A crystal with a chosen maximum zone-centre phonon frequency without LO shift among crystals that contain tellurium

Among 12 crystals that contain tellurium, which one has a maximum zone-centre phonon frequency without LO shift of 233 cm⁻¹ to within 20 cm⁻¹? I find out by calculating candidates one by one with MACE-MPA-0, in MACE.

I list the candidates with their mean atomic mass, which is known in advance.

\begin{tabular}{lrr}
\hline
candidate & structure & mean atomic mass (u) \\
\hline
Li4Te6CO & P-62m & 68.4 \\
Cr2FeTe4 & spinel & 95.7 \\
CoNi2TeO6 & R3 & 40.0 \\
TaNbTe8 & P422 & 129.5 \\
CdHgTeSe & R3m & 129.9 \\
TlTe & I4/mcm & 166.0 \\
MnFeTe2 & P-3m1 & 91.5 \\
MgGe2TeO6 & Fm-3m & 39.3 \\
Al2TeO6 & P4\_2/mnm & 30.8 \\
GaInTeS & Pm & 86.1 \\
Mg6Te5Se & P3m1 & 71.9 \\
Pt6TeSe5 & R32 & 141.1 \\
\hline
\end{tabular}

In earlier results for crystals that contain tellurium, crystals with a higher mean atomic mass mostly had a lower maximum zone-centre phonon frequency without LO shift. I rely on this when picking the next candidate.

The first candidate is Mg6Te5Se, and its maximum zone-centre phonon frequency without LO shift comes out as 275 cm⁻¹.

Since the result lies above the target, I choose a candidate with a higher mean atomic mass. It is GaInTeS (86.1 u), and the result is 307 cm⁻¹.

Contrary to the rule of thumb, GaInTeS lands further from the target. The mean atomic mass evidently does not decide everything, and the search goes on. To bring the value down I take Cr2FeTe4, whose mean atomic mass of 95.7 u is higher. It yields 241 cm⁻¹.

This is the crystal I was looking for.